Calculations with MS2 in VASP were used to determine at which strain along [111] under uniaxial stress the transverse strain of BeS (zinc blende) came to -0.249 %, within 0.050 %. Runs could be performed only at -3, -1.5, +1.5 and +3 %.

The first value obtained, at -3 %, was 0.500 %. The value so far was too high. Since a crystal that is stretched in one direction usually shrinks across it, the next run used -1.5 %, which gave 0.237 %. A linear estimate from the last two runs put the target at about +1.3 %, so the next run was made at the nearest available setting, +1.5 %. It gave -0.216 %. The result lay within the tolerance of the target, so the search for -0.249 % was complete after three runs.